**The density across crystals of space group R-3m and a match to the target**

I went looking among 10 crystals of space group R-3m for one with a density of 4.3 g/cm³ (tolerance 0.2 g/cm³), running VASP with PBE+D3(BJ) on one candidate after another.

These are the candidates, each with its known mean atomic mass:

| candidate | mean atomic mass (u) |
|---|---|
| MoTe2 | 117 |
| HfCl2 | 83 |
| CaS2 | 35 |
| RbAs2 | 78 |
| BiSb2 | 151 |
| K | 39 |
| Zn3Ge2P6 | 48 |
| BiTe | 168 |
| Ag2ClF | 68 |
| YZr2 | 90 |

From what we already know about crystals of space group R-3m, a higher density usually comes with a higher mean atomic mass. That guided the next pick. For YZr2, my first calculation, I got 6.0 g/cm³. Too high. Next I took Ag2ClF, whose mean atomic mass is lower (68 u), and got 6.5 g/cm³. Ag2ClF went the wrong way, contrary to what I expected from its mean atomic mass. So mean atomic mass is only part of the picture, and I continued. To bring the result down, a crystal with a lower mean atomic mass is chosen, namely K at 39 u, and it yields 0.8 g/cm³. The last two points, on a straight line, suggest a mean atomic mass of about 57 u. Among those left, Zn3Ge2P6 is nearest with 48 u. It came out at 4.4 g/cm³. That makes this the crystal I was after, matching 4.3 g/cm³ closely enough.